# Screening of crystals that contain tantalum for a given volume per atom

The goal is a crystal with a volume per atom of 11.1 Å³, within 0.2 Å³. The candidates are 9 crystals that contain tantalum. We compute them one after another with PET-OMAD-S in UPET. The following table gives the known mean atomic mass for all candidates.

```
candidate,structure,mean atomic mass (u)
LaYTa2O8,P2,59.81
TaAu,P4/mmm,188.96
Ta3V,Fm-3m,148.45
ZrTiTaSi6,P2,54.28
TiTa2MoC2,P3m1,88.29
Ta10NbV,C2/m,162.78
TaIr5,C2/m,190.34
TaNb4C5,R-3m,61.26
TaBO4,I4_1/amd,42.63
```

The choice of candidates follows a trend in earlier results for crystals that contain tantalum. There, a higher mean atomic mass mostly comes with a larger volume per atom.

1. The first candidate is TaIr5. Its volume per atom comes out as 14.5 Å³.
2. The value lies above the target, so we move to a lower mean atomic mass. TiTa2MoC2 has 88.29 u and gives 13.0 Å³.
3. This exceeds the target. The next candidate has a lower mean atomic mass. We choose TaBO4, with 42.63 u, which yields 8.8 Å³.
4. The last two results define a straight line. It meets the target at a mean atomic mass of roughly 67.63 u. We take TaNb4C5 (61.26 u), the nearest candidate left, and obtain 11.0 Å³.

The target, 11.1 Å³, is thus met by this crystal. In total the search took four runs.